**Which of the crystals of space group R-3m has the density we want**

I looked for a crystal with a density of 11.4 g/cm³, within 0.3 g/cm³, among 10 crystals of space group R-3m, working through them one at a time with PBEsol in VASP 6.6.1. The mean atomic mass was known beforehand for all candidates, and I have listed it in the table below.

| candidate | mean atomic mass (u) |
|---|---|
| Hf2Ta3C5 | 95.99 |
| K4PbP2 | 60.79 |
| Zr2HfMoF12 | 42.80 |
| Cs2CdSeSO6 | 53.20 |
| LaZrN2 | 64.54 |
| Li4BrN | 20.28 |
| Mg2TeS | 52.07 |
| CoRu | 80.00 |
| Ti3Cd2O8 | 38.19 |
| Mn2Fe3Co3 | 56.78 |

Since earlier results for crystals of space group R-3m show that a higher mean atomic mass mostly comes with a higher density, I let this guide the choice. I started with Zr2HfMoF12, whose density came out at 4.0 g/cm³. This was too low, which called for a higher mean atomic mass. I chose CoRu at 80.00 u, and the result was 11.2 g/cm³. That matches 11.4 g/cm³, so this crystal is the one the search was after.